For Ga4Sb2AsP (Cm), I searched for the biaxial strain in the (001) plane that sets its strain normal to the plane to 0.49 %, within 0.10 %, using PW91 in VASP. I could only run the calculations at -1.6, -0.8, +0.8 and +1.6 %, so the answer has to come from those settings.

I started at +0.8 % and got -0.54 %.

So far the value was too low. It is well established that a crystal that is stretched in a plane usually gets thinner across it, so the next setting to try was -0.8 %, and it gave 0.54 %. That is close enough to the target of 0.49 %, so the search ends after two runs.